The task was to find which of 8 crystals that contain silver has a Debye temperature of 124.43 K, within 8.00 K. The Debye temperature was calculated for one candidate at a time with PBEsol in VASP 6.6.1.

The volume per atom of each candidate was already known from earlier calculations and is listed below.

```json
[
  {"candidate": "LaGa2Ag3O6 (C2/m)", "volume per atom (Å³)": 13.8},
  {"candidate": "NbAg (Cmmm)", "volume per atom (Å³)": 16.9},
  {"candidate": "Ag5I2Cl3 (Immm)", "volume per atom (Å³)": 22.9},
  {"candidate": "CuAgBr2 (P-4m2)", "volume per atom (Å³)": 25.1},
  {"candidate": "CsAgO (Cmcm)", "volume per atom (Å³)": 29.2},
  {"candidate": "ScAg2BiS4 (P2/m)", "volume per atom (Å³)": 20.0},
  {"candidate": "Y3AgIr2 (P-3m1)", "volume per atom (Å³)": 20.3},
  {"candidate": "Al2CoAg (Heusler)", "volume per atom (Å³)": 13.5}
]
```

Among crystals that contain silver, earlier data showed volume per atom and Debye temperature mostly moving in opposite directions: a larger volume per atom usually meant a lower Debye temperature. Candidates were picked accordingly. Al2CoAg was calculated first. Its Debye temperature came out at 370.03 K. The value was above the target. CsAgO followed, with a larger volume per atom of 29.2 Å³, and yielded 102.35 K. Since the value fell short of the target, CuAgBr2 was chosen for its smaller volume per atom of 25.1 Å³. The result was 128.12 K. The result met the target of 124.43 K within the tolerance, so this was the crystal being sought.